## Screening films that contain calcium for a target ionisation energy

We have 10 films that contain calcium and want the one with an ionisation energy of 6.373 eV, allowing 0.100 eV. The ionisation energy is calculated with LDA in GPAW for one candidate at a time. Earlier calculations give the band gap of each candidate, listed in the table below.

```json
[
  {"candidate": "CaO(001)", "crystal structure": "rock salt", "film": "14.2 Å", "band gap (eV)": 3.1},
  {"candidate": "CaBe2As2(11-20)", "crystal structure": "P-3m1", "film": "9.5 Å", "band gap (eV)": 0.9},
  {"candidate": "CaZrO3(11-20)", "crystal structure": "P3m1", "film": "7.1 Å", "band gap (eV)": 3.5},
  {"candidate": "SrCa2S3(001)", "crystal structure": "–", "film": "9 Å, Ca at the surface", "band gap (eV)": 2.3},
  {"candidate": "BaCa2Sb2(11-20)", "crystal structure": "P-3m1", "film": "10.2 Å", "band gap (eV)": 1.1},
  {"candidate": "CaZn2Sb2(11-20)", "crystal structure": "P-3m1", "film": "4.4 Å", "band gap (eV)": 1.2},
  {"candidate": "CaF2(110)", "crystal structure": "fluorite", "film": "20.7 Å", "band gap (eV)": 5.9},
  {"candidate": "CaMoS2Cl(100)", "crystal structure": "I-4m2", "film": "7.6 Å", "band gap (eV)": 0.2},
  {"candidate": "CaHfO2F2(11-20)", "crystal structure": "R3m", "film": "7.3 Å", "band gap (eV)": 4.7},
  {"candidate": "Sr2CaF6(11-20)", "crystal structure": "P-3m1", "film": "7.9 Å", "band gap (eV)": 5.8}
]
```

For films that contain calcium, a larger band gap mostly goes with a higher ionisation energy, according to earlier results. This helps us decide which candidate to try.

1. The first candidate is CaZn2Sb2(11-20), and its ionisation energy comes out as 4.782 eV.
2. The value is too low, so we choose CaHfO2F2(11-20), which has a larger band gap of 4.7 eV. The calculation gives 6.336 eV.

This lies within the tolerance of the target, so we have found our crystal.